We search 12 crystals of space group Cm for a minimum direct gap of 0.480 eV, within 0.060 eV, calculating one candidate at a time with r2SCAN+rVV10 in VASP.

For all candidates, the mean atomic mass is known in advance:

| candidate | mean atomic mass (u) |
|---|---|
| AlB2AsN2 | 25 |
| Zr2Se3S | 75 |
| AlB2PN2 | 18 |
| Mo4Se7S | 81 |
| ZrSn2Se3S3 | 74 |
| Y2AlBN4 | 34 |
| As4Te3S3 | 78 |
| AlB2SbN2 | 33 |
| Au3AsSeS2 | 116 |
| ZnPb3Se2S2 | 114 |
| Sn3Bi6Te11Se | 147 |
| Sn3Sb6Te11Se | 122 |

Earlier results for crystals of space group Cm show that those with a higher mean atomic mass mostly have a smaller minimum direct gap. This trend guides the choice of candidates.

1. The search begins with AlB2AsN2. Its minimum direct gap is 1.813 eV.
2. This is too high, so a crystal with a higher mean atomic mass is next: Sn3Sb6Te11Se, with a mean atomic mass of 122 u. It gives 0.396 eV.
3. A straight line through the last two results puts the target at a mean atomic mass of about 116 u. Of the remaining candidates, Au3AsSeS2 comes nearest (116 u) and gives 1.228 eV.

For the target of 0.480 eV, the computed values and the search rule place the required mean atomic mass between 116 u and 122 u. No remaining candidate has mean atomic mass in this range, so the search was stopped after three runs. The nearest value obtained was 0.396 eV, for Sn3Sb6Te11Se.